# Finding a specified elastic constant C12 among crystals of space group I4/mmm that contain carbon

The question is which of 12 crystals of space group I4/mmm that contain carbon has an elastic constant C12 of 166 GPa, within 10 GPa. We calculate the elastic constant C12 for one candidate at a time, with PET-MAD-S 1.6 in UPET.

Previous calculations provide the volume per atom of all candidates, and we summarise them in the table that follows.

```
candidate  volume per atom (Å³)
Tl2BC2                   15.416
Hf5C2N3                  11.980
Hf2Ta3C5                 11.612
Pb4CI4                   31.968
Ta4CN2                   12.016
Ti2MoCN2                  9.825
Ta2V3CN4                  9.613
Ti3VC4                    9.940
Zr3Nb2C5                 12.259
Ti2Ta3C5                 10.768
Nb2V3C5                  10.056
HfTa2NbC4                11.387
```

Among crystals of space group I4/mmm that contain carbon, a larger volume per atom mostly goes with a lower elastic constant C12, as earlier results show. We use this to choose which candidate to calculate.

The first candidate is Nb2V3C5. Its elastic constant C12 comes out as 212 GPa. The value exceeds the target. A candidate with a larger volume per atom is Zr3Nb2C5 (12.259 Å³), and its result is 164 GPa. Hence this crystal is the one we set out to find, and the search ends.